# Searching crystals that contain lead for a wanted maximum zone-centre phonon frequency without LO shift

Among 16 crystals that contain lead, we looked for one with a maximum zone-centre phonon frequency without LO shift of 317.15 cm⁻¹, within 30.00 cm⁻¹. The maximum zone-centre phonon frequency without LO shift was calculated with PBE in VASP 6.6.1, candidate by candidate.

Earlier calculations gave the volume per atom of each candidate. The table lists them.

```
candidate  structure  volume per atom (Å³)
Pb5SeS4         C2/m                  27.7
HgPdPb4         I422                  27.2
MnPbO4          Cmmm                  12.1
MgTi2PbO6       I4mm                  13.7
Mg2PbN2        P-3m1                  14.9
CdRh2Pb3        Fmm2                  22.1
Si3Pb           P3m1                  25.0
MgPbTeSe        P3m1                  37.6
Li2MgPb      Heusler                  19.9
Ba2ZrPbO6      Fm-3m                  15.7
Pb6TeSe5        P3m1                  37.9
PbTiO3          Amm2                  13.0
SrHf2PbO6     P4/mmm                  14.2
Si2PbC3         Imm2                  12.7
CaPb2TeO6      Fm-3m                  14.7
TaPbSe2        P-6m2                  25.0
```

We relied on a trend seen in crystals that contain lead. Where the volume per atom was larger, the maximum zone-centre phonon frequency without LO shift was mostly lower. The next candidate was picked on that basis.

The first candidate was Mg2PbN2. Its maximum zone-centre phonon frequency without LO shift came out as 449.85 cm⁻¹. That was too high. So a crystal with a larger volume per atom came next: Li2MgPb, with 19.9 Å³. It gave 306.00 cm⁻¹. This was the one. It met the target of 317.15 cm⁻¹, and the search ended after two runs.